For SiGe (zinc blende), the biaxial strain in the (110) plane is varied until the minimum direct gap is within 0.03 eV of 1.53 eV. All runs use r2SCAN in VASP 6.6.1. No runs are provided outside the set -1, 0, +1 and +2 %.

Starting value: 1.86 eV at +1 %. This is too high. A single run does not show which direction lowers the value, so a second run is made at +2 %. It gives 1.55 eV. This is within the tolerance, and the search ends.